Tuning the minimum direct gap of AlIn2P3 (P3m1) by biaxial strain in the (11-20) plane

The question is which biaxial strain in the (11-20) plane brings the minimum direct gap of AlIn2P3 (P3m1) to 0.883 eV, within 0.020 eV. Each run uses PBE in VASP 6.6.1. The search is limited to runs at -1, 0, +1 and +2 %.

At 0 %, the result is 1.054 eV. This is above the target. To find the direction, a second run follows at +2 %, giving 0.733 eV. A straight line through the last two runs reaches the target at about +1.1 %. The nearest available setting, +1 %, gives 0.897 eV. The result lies within tolerance, and the search is complete after three runs.